Candidates: 13 crystals of three elements. Target: a formation energy of -0.31 eV/atom, within 0.06 eV/atom. Method PBEsol, code VASP 6.6.1, one candidate per run. Previously calculated mean nearest-neighbour distance for each candidate:

```
candidate,structure,mean nearest-neighbour distance (Å)
ZrHfN2,P4mm,2.2469
YMg3Si2,P6/mmm,2.8028
HfTiS4,P2_1/m,2.4650
NiMoSi,half-Heusler,2.3986
InB3N4,P-43m,1.7048
Ni7RuSi4,C2/m,2.3254
AgAu2Sn2,P3m1,2.7864
CoAuSb4,P2/m,2.5332
ZrTaSi4,Amm2,2.5425
Al2PtRh,P4/mmm,2.6059
In2Ag5Au,C222,2.9073
Ta6AgAu,Pm-3,2.6582
FePb3S4,Cmmm,2.6948
```

Earlier results for crystals of three elements show that those with a larger mean nearest-neighbour distance mostly have a higher formation energy. This guides the choice.

The first candidate is HfTiS4, with a calculated formation energy of -1.41 eV/atom. The result falls short of the target. Next is a crystal with a larger mean nearest-neighbour distance, In2Ag5Au (2.9073 Å), which gives -0.09 eV/atom. Joining the last two results by a straight line, the target corresponds to a mean nearest-neighbour distance near 2.8336 Å. Next is YMg3Si2, at 2.8028 Å, giving -0.16 eV/atom. From the last two points, a linear estimate points to a mean nearest-neighbour distance of roughly 2.5789 Å. Al2PtRh, with 2.6059 Å, is the nearest candidate left. Its result is -1.01 eV/atom. A straight line through the last two results puts the target at a mean nearest-neighbour distance of about 2.7681 Å. Of the remaining candidates, AgAu2Sn2 comes nearest, with 2.7864 Å. It gives -0.07 eV/atom. Linear estimate: mean nearest-neighbour distance about 2.7403 Å. Nearest remaining candidate: FePb3S4, at 2.6948 Å. Result: -0.32 eV/atom. This is the crystal that was looked for, after six runs.